We searched for the strain along [110] under uniaxial stress at which Ti3Sb (Pm-3n) had a volume per atom of 17.045 Å³, allowing a deviation of 0.006 Å³. All runs used PET-OMAD-S in UPET. We could only run calculations at -3, -2, -1 and 0 %, so we limited the search to these settings.

Our first run was at 0 %. It gave 17.090 Å³. We were too high at this stage. Since stretching a crystal usually gives it more volume, we moved to -1 %, on the side that should correct this. That run gave 17.049 Å³. Since this was close enough to the target of 17.045 Å³, no further runs were needed.